To find the biaxial strain in the (010) plane at which the mean nearest-neighbour distance of HfTiO4 (C2/m) comes to 1.9822 Å, give or take 0.0020 Å, I did a series of PBE runs in the unnamed code. The only settings available for runs are 0, +1, +2 and +3 %.

The first run, at 0 %, gives 1.9531 Å. The result so far is too low. Since stretching a crystal usually moves its atoms apart, I moved to +2 %, which gives 1.9767 Å. That step went the right way but not far enough, so I went further, to +3 %. It gives 1.9833 Å. That is close enough to 1.9822 Å, so I ended the search here.